### Tuning the density of Zn4Cu (C2/m) by strain along [100] under uniaxial stress

To find the strain along [100] under uniaxial stress that brings the density of Zn4Cu (C2/m) to 7.569 g/cm³ (within 0.007 g/cm³), a series of PBE calculations was run in GPAW. Only the following settings can be checked: 0, +1, +2 and +3 %.

The first run, at 0 %, gives 7.700 g/cm³. So far the value is too high, and stretching a crystal usually lowers its density. On that basis +2 % is next. Outcome: 7.617 g/cm³. Drawing a straight line through the last two results puts the target near +3.2 %. At +3 %, the nearest setting available, the result is 7.569 g/cm³. Since this is within tolerance, the search ends after three runs.